The question is which of 11 crystals of the Cu3Au type has a bulk modulus of 140 GPa, to within 8 GPa. The bulk modulus is calculated for one candidate at a time with HSE06 in the unnamed code. Earlier calculations give the following values of formation energy for the candidates.

```
candidate  formation energy (eV/atom)
VRu3                           −0.097
VAu3                           −0.137
CoAu3                          −0.056
Co3Pt                          −0.255
VRh3                           −0.502
Fe3As                          −0.185
CoCu3                           0.002
CoAg3                           0.073
CoPt3                          −0.387
TiNi3                          −0.408
Zn3Al                           0.043
```

Earlier results for crystals of the Cu3Au type show that those with a higher formation energy mostly have a lower bulk modulus, which guides the choice here. The first candidate is VRh3, and its bulk modulus comes out as 295 GPa. As the result is above the target, the next candidate should have a higher formation energy. VAu3, at −0.137 eV/atom, comes out at 130 GPa. On a straight line through the last two results, the target would lie at a formation energy of roughly −0.159 eV/atom. Among the remaining candidates Fe3As comes closest, with −0.185 eV/atom. It gives 139 GPa. This crystal is the one sought, and the search ends.